At what strain along [001] under uniaxial stress does AlB2PN2 (Cm) reach an electronic permittivity of 6.01, within 0.01? I addressed this with a series of PBE+D3(BJ) calculations in VASP 6.6.1. Calculations can be carried out only at the following settings: -1.5, -1, -0.5 and 0 %.

The first run, at −1 %, gave 5.98. The result is too low, but one point cannot show the direction of change, so I added a run at −0.5 %. This gave 5.94.

A linear estimate from the last two runs places the target near −1.37 %. I therefore ran at −1.5 %, the closest setting available, and obtained 6.01. With this value inside the tolerance, I stopped the search after three runs in total.